## Films that contain tin screened by band gap

Calculations with PBEsol in VASP were made for one candidate after another, to find among 13 films that contain tin one with a band gap of 1.719 eV within 0.070 eV.

The mean nearest-neighbour distance of each candidate was known from earlier calculations and is listed in the table below.

| candidate | crystal structure | film | mean nearest-neighbour distance (Å) |
|---|---|---|---|
| SnSiO4(010) | P2_12_12 | 7.4 Å | 1.75 |
| BaSnO2(010) | P2_1/c | 16.4 Å | 2.22 |
| LiCdPtSn(110) | F-43m | 4.6 Å | 2.76 |
| IrSn4(001) | Ccce | 6.3 Å | 2.61 |
| Hf3Sn3Se4O8(010) | – | 7 Å, Se at the surface | 2.14 |
| Sn2PbTe2Se(11-20) | P3m1 | 8.8 Å | 2.89 |
| In2AuSn2(010) | Fmm2 | 9.7 Å | 2.99 |
| SnPbSeS(11-20) | P3m1 | 6.2 Å | 2.62 |
| BaAg2SnS4(010) | I222 | 7.1 Å | 2.48 |
| Y2Pd3Sn3(111) | – | 11 Å, Pd at the surface | 2.78 |
| Cu3Sn(100) | Pmmn | 8.5 Å | 2.60 |
| SnAs(001) | rock salt | 14.3 Å | 2.78 |
| TiSnO4(100) | I-4m2 | 5.8 Å | 1.92 |

Since earlier results for films that contain tin had mostly paired a larger mean nearest-neighbour distance with a smaller band gap, this relation was used to pick the next candidate.

The search started with Hf3Sn3Se4O8(010), for which the result was 0.531 eV. A result that low called for a smaller mean nearest-neighbour distance. The next candidate, SnSiO4(010), with a mean nearest-neighbour distance of 1.75 Å, gave 1.685 eV. This crystal met the tolerance, and the search stopped after two runs.